Determination of the strain along [110] under uniaxial stress at which PbTe (rock salt) attains a target band gap

The aim was to find the strain along [110] under uniaxial stress for which the band gap of PbTe (rock salt) equals 0.975 eV to within 0.020 eV. To this end, DD-r2SCANH calculations were run with VASP. Structural relaxation had been performed with HSE06 before the calculations reported here. The accessible settings are restricted to 0, +1.5, +3 and +4.5 %, and no runs are possible at any other value.

A first calculation was made at 0 %, yielding 1.219 eV. A value above the target was obtained in the first run, which used a setting at one end of the range. The search is therefore continued on the one remaining side, with +3 %. The result is 0.980 eV. This lies within the tolerance, and the search is ended.